**Tuning the density of NiCu2Pt (C2/m) by biaxial strain in the (010) plane**

The question is which biaxial strain in the (010) plane gives NiCu2Pt (C2/m) a density of 12.12 g/cm³, allowing a deviation of 0.05 g/cm³. I answer it with the unnamed code, at the PBE level. Calculations can be done at -1.5, 0, +1.5 and +3 % and at no other settings.

The first run, at -1.5 %, gives 12.67 g/cm³. The value so far is too high. Since stretching a crystal usually lowers its density, I move to 0 %, which gives 12.46 g/cm³.

The linear estimate through the last two points is +2.4 %. Taking the nearest available setting, +3 %, I obtain 11.99 g/cm³. Drawing a straight line through the two latest results, I expect the target at roughly +2.2 %. The nearest setting I can use is +1.5 %. It gives 12.23 g/cm³. I end the search without a match. Between +1.5 % and +3 %, two neighbouring settings, the result passes 12.12 g/cm³, yet both fall outside the tolerance. Of the two, +1.5 % comes closest with 12.23 g/cm³. Interpolating linearly, I place the target at about +2.2 %.